**Searching among crystals that contain strontium for a target formation energy**

The aim is to find which of 10 crystals that contain strontium has a formation energy of -0.606 eV/atom within 0.090 eV/atom. Calculations with PBE in the unnamed plane-wave code treat the candidates one after the other.

The table below gives the mean nearest-neighbour distance of every candidate from earlier calculations.

```
candidate              mean nearest-neighbour distance (Å)
BaSrHfSnO6 (F-43m)                                   2.250
BaSrAg4As4 (I4_1/amd)                                2.838
SrMgCl4 (Cmc2_1)                                     2.590
SrLi2Ta2O7 (I4/mmm)                                  2.049
SrSn2PbO6 (P4/mmm)                                   2.224
Sr2MgReS6 (Fm-3m)                                    2.573
Sr2TiSnO6 (Pmm2)                                     2.104
Sr6GaBiO2 (P4/mmm)                                   2.784
SrCa5 (C2/m)                                         3.936
Sr2HfPbO6 (Fm-3m)                                    2.254
```

For crystals that contain strontium, a larger mean nearest-neighbour distance mostly goes with a higher formation energy in earlier results. We use this trend to choose the next candidate. The first candidate is SrLi2Ta2O7, whose formation energy comes out at -2.801 eV/atom. The result lies below the target, which points to Sr6GaBiO2 with its larger mean nearest-neighbour distance of 2.784 Å. It yields -1.409 eV/atom. To bring the value up, we move to BaSrAg4As4, which has a larger mean nearest-neighbour distance (2.838 Å). Its result is -0.478 eV/atom. After three runs, we close the search without a suitable crystal. To meet the target of -0.606 eV/atom, the crystal needs a mean nearest-neighbour distance between 2.784 Å and 2.838 Å according to the data and the search rule. No remaining candidate falls in this interval, and BaSrAg4As4 comes closest at -0.478 eV/atom.